## Search over share of Cl replaced by Br for a wanted mean nearest-neighbour distance of CuCl (zinc blende)

Calculations with LDA in SIESTA were used to find the share of Cl replaced by Br at which CuCl (zinc blende) has a mean nearest-neighbour distance of 2.40 Å, within 0.01 Å. Only 0, 25, 50, 75 and 100 % are available as settings for these runs.

A value of 2.32 Å was obtained from the first run, at 75 %. Too low a value was obtained, and one run does not show which way to go. A second run at 25 % gave 2.29 Å. The last step went the wrong way, so 100 %, on the other side, was run next. It gave 2.40 Å. With this result the target of 2.40 Å is reached within the tolerance, and the search was ended after three runs.